**Target mean nearest-neighbour distance of CaCu2O2 (I4_1/amd): search over pressure**

The pressure at which the mean nearest-neighbour distance of CaCu2O2 (I4_1/amd) comes to 1.933 Å, within 0.002 Å, is sought. Calculations were performed with PBE in VASP. No settings other than 0, 5, 10, 15 and 20 GPa were considered in the calculations.

First, a run at 20 GPa is performed, giving 1.914 Å. The next run used 15 GPa, which gave 1.921 Å. This setting was chosen on the side indicated by physics, since pressure usually brings the atoms closer together and the preceding value was too low. By a linear estimate from the last two runs, the target lies at about 6.4 GPa. The run is made at the nearest available setting, 5 GPa, and gives 1.936 Å. With the target between the values at 5 GPa and 15 GPa, 10 GPa is chosen next, giving 1.928 Å. Although 1.933 Å is bracketed by the results for 5 GPa and 10 GPa, which are neighbouring settings, neither result is close enough to it. No finer setting is available. The best result is 1.936 Å, for 5 GPa, and linear interpolation puts the target at about 6.9 GPa.